Among 10 crystals that contain cerium, a crystal with an elastic constant C12 of 42 GPa within 4 GPa is sought. The elastic constant C12 is calculated for one candidate at a time, with SevenNet-0 in SevenNet. Values of formation energy from earlier calculations are available for all candidates. They are given below.

| candidate | formation energy (eV/atom) |
|---|---|
| Ce2GdO3 (P-3m1) | -2.91 |
| CeLuSn6 (P4/mmm) | -0.45 |
| SrCeO3 (P3m1) | -3.15 |
| LaCeCd3Pb3 (P-4m2) | -0.35 |
| Ce2InO2 (I4/mmm) | -2.45 |
| Ce2YO3 (P-3m1) | -2.90 |
| Ce2TeS2 (P-3m1) | -1.85 |
| Ce2AsO2 (I4/mmm) | -2.72 |
| Ce2YScO6 (P3m1) | -3.37 |
| CeNiAs (P6_3/mmc) | -1.06 |

For crystals that contain cerium, earlier results indicate that the elastic constant C12 is mostly lower where the formation energy is higher. Candidates are chosen accordingly.

1. The elastic constant C12 of CeNiAs, taken first, comes out as 122 GPa.
2. A higher formation energy is sought because the last value is too high. The candidate LaCeCd3Pb3 (-0.35 eV/atom) is taken and gives 45 GPa.

This result is close enough to 42 GPa, and the crystal is taken as the one sought. In total, two runs were made.